**Crystals that contain cobalt: locating a crystal by its volume per atom**

Target: volume per atom equal to 10.121 Å³ within 0.200 Å³, among 9 crystals that contain cobalt. Method r2SCAN, code GPAW, one candidate per run.

For guidance, the known mean atomic mass of every candidate is listed below.

```
candidate            mean atomic mass (u)
CoCu2SiS4 (I-42m)                   42.79
CoPt3Si3Ge (Pm)                    100.13
Co2PdPtGe4 (Pm)                     88.74
CoCu2AuSn4 (P3m1)                  107.23
TiCoO3 (R-3)                        30.96
LiGa2Co (Heusler)                   51.33
Al2Co (CdI2 type)                   37.63
NbCo6Si2Ge4 (P-6m2)                 61.01
CoPtW2 (Pmm2)                      155.42
```

Previous results for crystals that contain cobalt say that a higher mean atomic mass mostly means a larger volume per atom, at least within this group. The search relies on that. First candidate: CoPt3Si3Ge, with a volume per atom of 14.533 Å³. The result is too high. TiCoO3, whose mean atomic mass is 30.96 u and so lower, gives 10.241 Å³. This crystal meets the target within the tolerance. Total: two runs.